**Determination of the biaxial strain in the (0001) plane at which Ga2SeS (P6_3mc) attains a specified density**

The aim is to find the biaxial strain in the (0001) plane at which Ga2SeS (P6_3mc) has a density of 4.559 g/cm³, to within 0.005 g/cm³. Calculations were performed with r2SCAN+D4 using VASP. The search is restricted to the computed settings, namely -1.5, -1, -0.5 and 0 %.

Starting at 0 %, the value obtained is 4.497 g/cm³. As stretching a crystal usually lowers its density, and the value obtained so far was too low, the search continued with −1 %. The result was 4.562 g/cm³. This is within the tolerance, and the search ends here. By interpolation between runs, the setting for exactly 4.559 g/cm³ is about −0.954 %.